**Finding the biaxial strain in the (001) plane at which LaAlO3 (Imma) reaches a chosen minimum direct gap**

The aim here is a minimum direct gap of 3.457 eV for LaAlO3 (Imma), accurate to 0.020 eV, and the setting to vary is the biaxial strain in the (001) plane. All runs use LDA in CP2K. For the structures themselves we relied on a previous relaxation with PBEsol. We should keep in mind that runs can only be made at the following settings: -3, -2, -1 and 0 %.

A first run at 0 % yields 3.659 eV.

With the first run at one end of the range and its value too high, there is only one direction left to search. -2 % comes next and yields 3.446 eV. With this the target of 3.457 eV is reached within the tolerance, and the search ends after two runs.